# Selecting among crystals that contain arsenic by their transverse speed of sound

Which of 11 crystals that contain arsenic has a transverse speed of sound of 1.88 km/s, within 0.05 km/s? The transverse speed of sound was calculated for one candidate at a time with PET-OMat-S+D3(BJ) in UPET.

For each candidate, the mean nearest-neighbour distance has already been calculated. These values are collected below.

| candidate | structure | mean nearest-neighbour distance (Å) |
|---|---|---|
| Mg2AsBr | R3m | 2.56 |
| Ag2BiAsS4 | C2/m | 2.66 |
| Ga4InAsP4 | I-4 | 2.39 |
| B2SbAs | P3m1 | 2.12 |
| Al5InAs6 | C222 | 2.47 |
| In5As3N2 | C2 | 2.33 |
| AlGaInSbAs2 | Pm | 2.53 |
| AlIn3Sb3As | R3m | 2.64 |
| Al3In3Bi3AsP2 | Cm | 2.52 |
| Ga4InAs4P | I-4 | 2.44 |
| CdAsP | I2_12_12_1 | 2.42 |

Earlier results for crystals that contain arsenic show that those with a larger mean nearest-neighbour distance mostly have a lower transverse speed of sound. This tendency guides the choice of the next candidate. The first candidate is Ga4InAsP4, whose transverse speed of sound comes out as 3.05 km/s. The next candidate is Ag2BiAsS4, selected for its larger mean nearest-neighbour distance of 2.66 Å, since the previous value was too high. Its result is 1.91 km/s. This is the crystal that was looked for, and the search concludes after two runs.